This search covers 15 crystals that contain nitrogen. The target is a density of 5.781 g/cm³, with a tolerance of 0.300 g/cm³, and I calculate the candidates singly with PBE in the unnamed plane-wave code.

The following table lists the known mean atomic mass for each candidate.

| candidate | structure | mean atomic mass (u) |
|---|---|---|
| Ta2CrWN2 | P4mm | 104 |
| Si4GeSnN8 | Pm | 30 |
| YAl4GaN6 | C2 | 29 |
| Ti2AlN3 | C2/m | 27 |
| Sc6Cr2CN | Fm-3m | 40 |
| YAlGaN3 | P3m1 | 38 |
| Hf3TiN2 | Cc | 102 |
| YScInN3 | Imm2 | 48 |
| AlGa2N3 | R3 | 35 |
| GaIn2BN4 | Pm | 46 |
| GaInBN3 | I4mm | 40 |
| TaWMo2CN3 | P3m1 | 76 |
| HfVN2 | P-6m2 | 64 |
| ZrHfCrN3 | I4mm | 61 |
| YSc2N3 | P-3m1 | 37 |

For crystals that contain nitrogen, the density is mostly higher where the mean atomic mass is higher, according to earlier results. This guided my choice.

The first calculation, for TaWMo2CN3, gives 12.142 g/cm³. Since the result is too high, I moved to YAl4GaN6, whose mean atomic mass is lower at 29 u. The result is 4.943 g/cm³. Drawing a straight line through the two latest results suggests a mean atomic mass of roughly 34 u. The closest remaining crystal is AlGa2N3, at 35 u, which yields 5.067 g/cm³. A straight line through the last two results puts the target at a mean atomic mass of about 70 u. Of the remaining candidates, HfVN2 comes nearest (64 u), and it gives 10.445 g/cm³. The value is above the target. I therefore chose YAlGaN3, with its lower mean atomic mass of 38 u, and got 5.738 g/cm³. With this result, I have found the crystal I was looking for, after five runs.